### Tuning the longitudinal speed of sound of VMoGe4 (Cmme) by share of Ge replaced by Si

At which share of Ge replaced by Si does the longitudinal speed of sound of VMoGe4 (Cmme) come to 6.8 km/s, within 0.1 km/s? We answer this with r2SCAN calculations in the unnamed plane-wave code. Runs are available at 0, 25, 50 and 87.5 % and at no other setting.

At 0 %, the first calculation yields 6.4 km/s. With the first run at an end setting already too low, the search continues in the one direction left open. It tries 50 % and obtains 7.3 km/s.

Drawing a straight line through the last two results places the target near 22 %. We take 25 %, the nearest setting we can use, and obtain 6.8 km/s. This is within the tolerance, so the search ends.

We collect all runs in the following table, in the order in which they are made.

| share replaced (%) | longitudinal speed of sound (km/s) |
|---|---|
| 0 | 6.4 |
| 50 | 7.3 |
| 25 | 6.8 |